### Picking one of the crystals of space group R-3m that contain iodine by its formation energy

We look for a formation energy of -1.6901 eV/atom, within 0.0500 eV/atom, among 10 crystals of space group R-3m that contain iodine. Each candidate is calculated in turn with r2SCAN in VASP.

The table below collects the mean nearest-neighbour distance for every candidate, as found in earlier calculations.

| candidate | mean nearest-neighbour distance (Å) |
|---|---|
| Sr2IN | 2.865 |
| CsICl2 | 2.833 |
| KNaI2 | 3.333 |
| Li4IN | 2.159 |
| Cu2H3IO3 | 1.369 |
| Ga4I7 | 2.787 |
| KICl2 | 2.781 |
| Pb2IN | 2.824 |
| RbICl2 | 2.810 |
| Ca2PI | 2.991 |

The choice is guided by a trend seen earlier for crystals of space group R-3m that contain iodine. Those with a larger mean nearest-neighbour distance mostly show a lower formation energy.

The first candidate is Cu2H3IO3, with a formation energy of -0.7588 eV/atom. The result is too high. We move to a crystal with a larger mean nearest-neighbour distance, Li4IN (2.159 Å), which gives -0.7976 eV/atom. That is above the target, so the next candidate has a larger mean nearest-neighbour distance: Sr2IN, at 2.865 Å. It gives -1.3843 eV/atom. A linear estimate through the last two points gives a mean nearest-neighbour distance of about 3.233 Å. The remaining crystal closest to that is KNaI2, at 3.333 Å. It comes out at -1.7047 eV/atom. This crystal is the one that was looked for, so the search stops here.